The question is at which strain along [100] under uniaxial stress the mean nearest-neighbour distance of Si4GeSnN8 (P1) comes to 1.7571 Å, within 0.0008 Å. It was answered by calculations with PBEsol using VASP 6.6.1. The settings available for the runs are limited to -2.4, -1.2, 0, +1.2 and +2.4 %.

The first run, at 0 %, gave 1.7622 Å. The result up to this point was too high. This, together with the fact that stretching a crystal usually moves its atoms apart, led to -2.4 % being calculated next, and 1.7532 Å was obtained. According to a straight line through the two latest results, the target lies at about -1.4 %. At -1.2 %, the nearest possible setting, 1.7576 Å was obtained. This lies within the tolerance, and the search was ended after three runs.

The runs described above are listed in the following table in the order in which they were performed.

| strain (%) | mean nearest-neighbour distance (Å) |
|---|---|
| 0 | 1.7622 |
| -2.4 | 1.7532 |
| -1.2 | 1.7576 |